To find the share of Ga replaced by Al at which the mean nearest-neighbour distance of Ga4TeSeS2 (single layer) comes to 2.4406 Å (within 0.0010 Å), I did a series of MACE-MPA-0 calculations with MACE. For the setting itself, the options are limited to 0, 25, 50, 75 and 100 %.

At 100 %, the first result was 2.4339 Å. After the first result came back too low at an end of the range, the search could only go one way. 75 % was next in line and returned 2.4341 Å.

The step was in the right direction but too short, so the next run was at 50 %, giving 2.4374 Å. A straight line through the last two runs reaches the target at about 26 %. The nearest setting available is 25 %, which gave 2.4399 Å. That was close enough, so the search ended after four runs.